At which strain along [110] under uniaxial stress does ScAlN2 (P4/mmm) attain a volume per atom of 9.766 Å³, within a tolerance of 0.010 Å³? Calculations with LDA in CP2K 2026.2 are used to answer this. The set of admissible settings is restricted to 0, +1.2, +2.4 and +3.6 %.

An initial calculation at 0 % yields 9.678 Å³. The present value is too low. As stretching a crystal usually gives it more volume, the appropriate next setting is +1.2 %. The calculation at this setting gives 9.740 Å³. The change was in the correct direction but insufficient. Continuing to +2.4 % gives 9.804 Å³. For the neighbouring settings +1.2 % and +2.4 %, the calculated values enclose the target of 9.766 Å³. Neither is within the tolerance, so the search closes without a result. The closest value, 9.740 Å³, belongs to +1.2 %, and a linear estimate places the target near +1.7 %.